Finding a crystal with a chosen formation energy among crystals of space group R32

Which of these 13 crystals of space group R32 has a formation energy of −2.13 eV/atom, within 0.10 eV/atom? The formation energy is calculated for one candidate at a time with PBE in VASP 6.6.1. For reference, the table below gives the volume per atom of the candidates, taken from earlier calculations.

| candidate | volume per atom (Å³) |
|---|---|
| Hf3Ga2W3 | 17.75 |
| Zn5Pb | 19.65 |
| CrFeO3 | 9.92 |
| PbTiO3 | 13.94 |
| Zn5Si | 16.43 |
| Zn5Sn | 18.65 |
| SrY2SnO6 | 15.56 |
| LaAl2FeO6 | 10.44 |
| ZrHf2S3 | 17.41 |
| ZnGeO3 | 10.25 |
| AlInO3 | 10.91 |
| Zn5Ge | 17.13 |
| CaHfRu2O6 | 11.24 |

Earlier results for crystals of space group R32 show that those with a larger volume per atom mostly have a higher formation energy. We use this to choose the next candidate.

We start with CaHfRu2O6 and get −1.87 eV/atom.

That is too high, so next is a crystal with a smaller volume per atom. This is LaAl2FeO6, at 10.44 Å³, and it gives −2.56 eV/atom.

By a linear estimate, the target needs a volume per atom of about 10.94 Å³. Among the remaining crystals, AlInO3 is closest at 10.91 Å³. Its result is −2.20 eV/atom.

This is the one. No further candidates are needed.